**Tuning the lattice parameter b of In3Cu3Ag4 (Amm2) by pressure**

This entry tracks a search for the pressure that brings the lattice parameter b of In3Cu3Ag4 (Amm2) to 3.00 Å, within 0.01 Å, using PET-OMat-S calculations in UPET. Calculations are available only at the following settings: 0, 5, 10 and 20 GPa.

The search begins at 0 GPa, which gives 3.04 Å. The value so far is too high. Since pressure usually shortens the lattice parameters, the next setting to try is 5 GPa, which gives 2.98 Å. No setting reaches the target within the tolerance. The target of 3.00 Å lies between the results for 0 GPa and 5 GPa, which are neighbours, but neither is close enough. The nearer one is 5 GPa, with 2.98 Å. A straight line between the two results would hit the target at about 3.3 GPa.